# The biaxial strain in the (0001) plane that gives Sn2SeS3 (P3m1) a chosen mean nearest-neighbour distance

Task: find the biaxial strain in the (0001) plane at which the mean nearest-neighbour distance of Sn2SeS3 (P3m1) reaches 2.617 Å, within 0.001 Å. Calculations with PBE+D3(BJ) in GPAW 26.7.0 answer this. At -0.75, 0, +0.75 and +1.5 % a run is possible, and at no other setting.

At 0 %, the first result is 2.609 Å. The value so far is too low. Since stretching a crystal usually moves its atoms apart, the next setting is +1.5 %. It gives 2.624 Å. By a linear estimate, the target lies near +0.80 %. The next run uses the nearest setting, +0.75 %, and returns 2.617 Å. That is within the tolerance of the target, so the search ends.